One candidate at a time, calculations with PBEsol in Quantum ESPRESSO determine the band gap until one of 11 crystals of space group C2/c gives 1.015 eV within 0.200 eV.

The table below gives the known mean atomic mass for all candidates.

```
candidate  mean atomic mass (u)
MgZnSi2O6                  24.2
Zr3HfSe8                   90.3
Sn2TeO5                    55.6
GaAuO3                     62.9
CuAg2O3                    54.5
NaGaGe2O6                  33.4
CdSe2O5                    43.8
CaZnSi2O6                  25.8
Cd2P3I                     74.1
Al2O3                      20.4
RbLiF2                     32.6
```

Earlier results for crystals of space group C2/c show that those with a higher mean atomic mass mostly have a smaller band gap. This guides the choice of candidates.

The search starts with CaZnSi2O6, whose band gap comes out at 4.168 eV. Since the value lies above the target, the search picks GaAuO3, whose mean atomic mass of 62.9 u is higher. It gives 1.244 eV. By a linear estimate, the target corresponds to a mean atomic mass of about 65.8 u. Of the candidates left, Cd2P3I with 74.1 u comes closest and returns 1.050 eV. This matches the target of 1.015 eV, and the search ends after three runs.